## Determination of the strain along [111] under uniaxial stress required for a target volume per atom in Si (diamond)

The strain along [111] under uniaxial stress at which the volume per atom of Si (diamond) reaches 19.816 Å³, within 0.020 Å³, was determined from LDA calculations performed with CP2K. Only the settings 0, +1, +2 and +3 % could be sampled in the calculations.

The search was started at 0 %, where 19.569 Å³ was found. The value obtained so far was too low. Since stretching a crystal usually gives it more volume, the search moved to +1 %, which gave 19.695 Å³. A straight line through the last two runs reaches the target at about +2.0 %. The nearest available setting, +2 %, gave 19.823 Å³. This result agrees with the target within the tolerance, so that no further runs were required.